The lattice parameter a of SiGe (zinc blende) as a function of pressure

At which pressure does the lattice parameter a of SiGe (zinc blende) reach 5.556 Å, within 0.002 Å? This is answered here by calculations with optB86b-vdW in VASP 6.6.1. For reference, the available settings are 0, 0.5, 1, 1.5 and 2 GPa, and no others.

The search starts at 1 GPa, with a result of 5.545 Å. The value so far is too low. Since pressure usually shortens the lattice parameters, the next run moves to 0 GPa, which gives 5.568 Å. A straight line through the last two runs reaches the target at about 0.52 GPa. The nearest available setting is 0.5 GPa, which gives 5.556 Å. This falls within the tolerance, so the search is complete.